## The share of Ti replaced by Hf at which Ti3Co3SiGe2 (P-6) reaches a set density of states near the Fermi level

This section looks for the share of Ti replaced by Hf that gives Ti3Co3SiGe2 (P-6) a density of states near the Fermi level of 0.66 states/eV per atom, within 0.01 states/eV per atom. All runs use PBE in CP2K 2026.2. A prior relaxation with PBEsol provided the structures for these calculations. Calculations are available only at 0, 33.3, 66.7 and 100 %.

The first run is at 100 %. It gives 0.60 states/eV per atom. The first run used an extreme setting. Its value was too low. Only settings on one side remain. The next run uses 33.3 %. It gives 0.72 states/eV per atom. By a straight line through the last two results, the target lies at about 67 %. Of the available settings, 66.7 % is nearest. It yields 0.66 states/eV per atom. At 66.7 % the value of 0.66 states/eV per atom lies close enough to 0.66 states/eV per atom. The search stops after three runs.